# Crystals that contain magnesium: search for a set band gap

Among 12 crystals that contain magnesium, a crystal with a band gap of 2.61 eV, within 0.10 eV, was sought. Candidates were calculated one after another with LDA+U in SIESTA.

Values of the volume per atom, taken from earlier calculations, were available for all candidates and are listed below.

| candidate | structure | volume per atom (Å³) |
|---|---|---|
| Mg2TiSnO6 | R3 | 10.70 |
| MgF2 | rutile | 10.65 |
| CaMgC2O6 | R-3 | 10.19 |
| MgNbVO6 | Cm | 11.30 |
| MgCo2O3 | P3m1 | 11.56 |
| MgTaVO6 | Cm | 11.29 |
| MgVF5 | C2/c | 11.95 |
| MgO | rock salt | 9.17 |
| MgTiO3 | R3c | 10.05 |
| MgTiO3 | R-3 | 10.16 |
| MgVSbO6 | Cm | 11.45 |
| Mg2CrMoO8 | Amm2 | 12.11 |

In earlier results for crystals that contain magnesium, those with a larger volume per atom had mostly shown a smaller band gap. The candidates were selected on this basis.

The first candidate was MgCo2O3, with a band gap of 0.83 eV. A result that low called for a smaller volume per atom. The next candidate, MgF2, with a volume per atom of 10.65 Å³, gave 6.84 eV. Following a straight line through the two latest results, the target lay at a volume per atom of about 11.29 Å³. MgTaVO6, at 11.29 Å³, was the nearest of those left and gave 2.57 eV. This crystal met the tolerance, and the search stopped after three runs.